Isotropic strain as a handle on the volume per atom of Ti3Al (P6_3/mmc)

For Ti3Al (P6_3/mmc), we want the isotropic strain that gives a volume per atom of 16.59 Å³ within 0.09 Å³. Calculations with r2SCAN in the unnamed plane-wave code settle this. Keep in mind that runs can be done only at -3.43, -2.87, -0.82, 0 and +0.49 %.

Our first run is at -3.43 %. It yields 14.91 Å³. Because a stretched lattice has more volume per atom, a value that is too low calls for -0.82 % next. This run gives 16.16 Å³. A straight line through the two latest results hits the target at about +0.08 %. The closest setting is 0 %, with a result of 16.56 Å³. This is within the tolerance, so the search ends here.